**Search over share of Cd replaced by Mg for the wanted volume per atom of Cd3Hg2Te3S2 (Cm)**

This part of the work searches over share of Cd replaced by Mg for Cd3Hg2Te3S2 (Cm) until its volume per atom matches 29.296 Å³ to within 0.040 Å³, using LDA calculations in CP2K 2026.2. Only 0, 33.3, 66.7 and 100 % are open to us as settings for the runs.

Starting from 0 %, we get 29.674 Å³. A value that is too high from the very end of the range narrows things down to one side. Our next run therefore used 66.7 %, and it returned 29.134 Å³. Following a straight line through the last two runs, the target should be near 47 %. At 33.3 %, the nearest setting available, we get 29.291 Å³. This is close enough to the target of 29.296 Å³, and we stop after three runs.